To identify a crystal with a transverse speed of sound of 2.1 km/s (tolerance 0.1 km/s) among 11 crystals that contain magnesium, LDA calculations were run in VASP 6.6.1 for one candidate at a time.

Values of the volume per atom from earlier calculations are given for all candidates in the table that follows.

\begin{tabular}{lr}
\hline
candidate & volume per atom (Å³) \\
\hline
SrMgO2 (R-3m) & 12.536 \\
MgAg2 (Immm) & 16.592 \\
Mg2GaAgTe4 (I-42m) & 30.682 \\
Mg3ZnO4 (P4/mmm) & 9.127 \\
MgTe (wurtzite) & 32.506 \\
MgSiO3 (C2/m) & 9.718 \\
Mg4ZnO5 (Immm) & 9.097 \\
MgS (wurtzite) & 21.928 \\
Mg4CdO5 (Immm) & 9.862 \\
MgZnSi2O6 (R3) & 8.705 \\
MgAg (CsCl type) & 16.997 \\
\hline
\end{tabular}

Earlier results for crystals that contain magnesium showed that those with a larger volume per atom mostly had a lower transverse speed of sound. This guided the choice of candidates.

The search began with Mg4ZnO5, which gave 5.2 km/s. As the last result was too high, the search moved to a larger volume per atom and took Mg2GaAgTe4 (30.682 Å³), giving 1.7 km/s. Since the value fell short of the target, the next candidate had a smaller volume per atom. This was MgS (21.928 Å³), which gave 2.9 km/s. No further candidate was calculated. Taken together, the results and the search rule indicated volume per atom between 21.928 Å³ and 30.682 Å³ for the wanted crystal, yet no untried candidate had a value there. Of all the results, that of Mg2GaAgTe4 came closest, with 1.7 km/s.